The question is which of 13 crystals of two elements has a maximum zone-centre phonon frequency without LO shift of 196.93 cm⁻¹, within 20.00 cm⁻¹. To answer it, the maximum zone-centre phonon frequency without LO shift is calculated with PBE+D3(BJ) in VASP, one candidate after the other.

The table lists the volume per atom of each candidate, taken from earlier calculations.

```
candidate,structure,volume per atom (Å³)
In2S3,R-3m,22.09
InSb,wurtzite,35.04
CdCl2,P6_3mc,24.95
InAs,zinc blende,28.57
BiI3,R-3,42.17
Cu2O,Pn-3m,12.90
LiI,rock salt,25.18
InS,C2/m,23.02
Sb2Se,P4/nmm,25.36
InAs,wurtzite,28.58
MgCl2,P-4m2,26.16
ZrS3,P2_1/m,20.24
SiO2,rutile,7.90
```

The choice here is guided by earlier results for crystals of two elements: a larger volume per atom mostly comes with a lower maximum zone-centre phonon frequency without LO shift.

1. Calculating BiI3 first gives a maximum zone-centre phonon frequency without LO shift of 136.56 cm⁻¹.
2. The value falls short of the target, so the next choice is InSb, whose volume per atom is smaller at 35.04 Å³. Its result is 175.05 cm⁻¹.
3. A linear estimate from the last two results places the target near a volume per atom of 30.99 Å³. The closest remaining candidate is InAs (wurtzite) (28.58 Å³), which yields 210.75 cm⁻¹.

This crystal is the one that was looked for, and the search ends here.